I look for a minimum direct gap of 3.67 eV, within 0.10 eV, among 12 films that contain carbon. Each candidate is calculated separately with PBE in Quantum ESPRESSO.

The mean nearest-neighbour distance of every candidate is already known from earlier calculations. I list them here.

```
candidate      crystal structure    film  mean nearest-neighbour distance (Å)
GePb2C(11-20)                R3m   4.1 Å                                 2.36
SrCO3(001)                  Pnma   4.3 Å                                 1.53
Si4GeC3(010)                  Cm   6.4 Å                                 1.90
LiBC(11-20)             P6_3/mmc   6.9 Å                                 1.73
SrHfCO(11-20)                R3m   5.2 Å                                 2.23
Si5Ge2C(100)                 I-4  13.2 Å                                 2.13
ZrSiC2(010)               Pmc2_1   6.2 Å                                 1.97
BaCSNCl(010)              P2_1/m   9.3 Å                                 1.97
CaCN2(11-20)                R-3m   3.7 Å                                 1.50
SiPbC2(11-20)                R3m   3.4 Å                                 1.88
TiSiC2(10-10)             P6_3mc  14.0 Å                                 1.91
SrCo2SeC(100)               I4mm   3.6 Å                                 2.12
```

My choice follows earlier results for films that contain carbon, in which the minimum direct gap is mostly smaller where the mean nearest-neighbour distance is larger.

1. Starting with Si5Ge2C(100): 0.47 eV.
2. Too low a result was obtained, and the next candidate, SrCO3(001), was picked for its smaller mean nearest-neighbour distance of 1.53 Å. Its result is 3.61 eV.

This is the crystal I was looking for.